At which biaxial strain in the (0001) plane does the volume per atom of Sc3Al2N5 (R-3m) come to 10.04 Å³, within 0.04 Å³? Calculations with PBE, run in CP2K, are used to settle this. Runs are possible only at the following settings: -4.5, -3, -1.5 and 0 %.

Starting at 0 %, the workflow obtains 10.29 Å³. It is known that stretching a crystal usually gives it more volume. With the value so far too high, the workflow continues on the side this indicates and calculates -1.5 %, which yields 10.03 Å³. Since the result falls inside the tolerance, the search is complete after two runs. Interpolation between the runs gives about -1.44 % as the setting for exactly 10.04 Å³.